The question is which biaxial strain in the (001) plane gives Si5GeN8 (I-4) a mean nearest-neighbour distance of 1.7669 Å, within 0.0008 Å. Runs at several settings with SevenNet-l3i5 in SevenNet answer it. For reference, the available settings are -0.8, 0, +0.8 and +1.6 %, and no others.

A first run is made at 0 %. The result is 1.7573 Å. The current value is too low. From physics, stretching a crystal usually moves its atoms apart, so the search steps to +1.6 %. This gives 1.7672 Å. This lies within the tolerance, so the search ends after two runs.